Using GPAW 26.7.0 with PBEsol+D3, ionisation energy is calculated candidate by candidate to find which of 9 films with (100) faces reaches 7.0 eV within 0.1 eV. All structures had previously been relaxed at the r2SCAN level. Earlier calculations give the band gap of each candidate, as listed below.

| candidate | crystal structure | film | band gap (eV) |
|---|---|---|---|
| Cd5SeS4(100) | Imm2 | 6.2 Å | 1.711 |
| Mg5Te3Se2(100) | C2/m | 13.7 Å | 1.214 |
| AlGa4Sb5(100) | Imm2 | 4.3 Å | 1.048 |
| SiC(100) | Pmma | 9.0 Å | 0.184 |
| Ga5As3P2(100) | Imm2 | 5.9 Å | 0.321 |
| Ga2O3(100) | C2/m | 17.9 Å | 2.176 |
| AlGa4As4P(100) | Imm2 | 6.0 Å | 0.337 |
| SiGeO4(100) | Cmmm | 15.2 Å | 2.854 |
| Ga2InSbAs2(100) | Imm2 | 4.2 Å | 1.335 |

Earlier results for films with (100) faces indicate that those with a larger band gap mostly have a higher ionisation energy, which is used to guide the search. First in line is Cd5SeS4(100), with an ionisation energy of 5.9 eV. Next is SiGeO4(100), whose band gap of 2.854 eV is larger. Its result is 8.0 eV. From a straight line through the two latest points, the target lies near a band gap of 2.310 eV. We calculate Ga2O3(100), at 2.176 eV, and obtain 7.0 eV. This identifies the crystal sought, which concludes the search.